Finding the biaxial strain in the (001) plane at which AlRu (CsCl type) reaches a set mean nearest-neighbour distance

Search over biaxial strain in the (001) plane for AlRu (CsCl type). Target mean nearest-neighbour distance: 2.587 Å within 0.003 Å. Each run is a PBE calculation in ABINIT 10.8.3. Calculations can be done for -3, -1.5, 0, +1.5 and +3 % and for no other settings.

At 0 %, the first calculation gives 2.603 Å.

The value so far is too high. It is known that stretching a crystal usually moves its atoms apart. So the next setting is −1.5 %. It gives 2.589 Å.

This is within the tolerance. The search ends here.